Finding the share of Se replaced by Te that gives InCuSeS (P1) a wanted lattice parameter a

At what share of Se replaced by Te does InCuSeS (P1) have a lattice parameter a of 6.94 Å, to within 0.01 Å? I find out with calculations in the unnamed plane-wave code, using r2SCAN. Calculations can be done at 0, 25, 50, 75 and 100 % and at no other settings.

I start at 100 % and obtain 7.19 Å.

The first run used a setting at one end of the available range, and its result was too high. Only the settings on one side of it are left, so I run 50 % next. It gives 7.06 Å.

Drawing a straight line through the two latest results, I expect the target at roughly 4 %. The nearest setting I can use is 0 %. It gives 6.94 Å.

The result falls inside the tolerance, and I stop the search at this point.